We used ABINIT 10.8.3 with PBE to work out which thickness of a film with (001) faces gave CsCl (rock salt) a minimum direct gap of 4.694 eV, allowing 0.007 eV either way. All the crystal structures had been relaxed beforehand with PBEsol, and those were the structures the calculations used. Only the settings 3.4, 6.9, 10.3 and 13.8 Å are admissible for the calculations.

We started at 3.4 Å and got 4.379 eV. That first run, at the outermost setting, gave a value that was too low. Nothing lay past it, so we went the other way to 6.9 Å, and the result was 4.660 eV. The direction was right but the step was too short. The next run, further on at 13.8 Å, gave 4.711 eV. Since 6.9 Å and 13.8 Å bracketed the target, we ran at 10.3 Å, in between, and got 4.693 eV. So we had hit the target within the tolerance and stopped.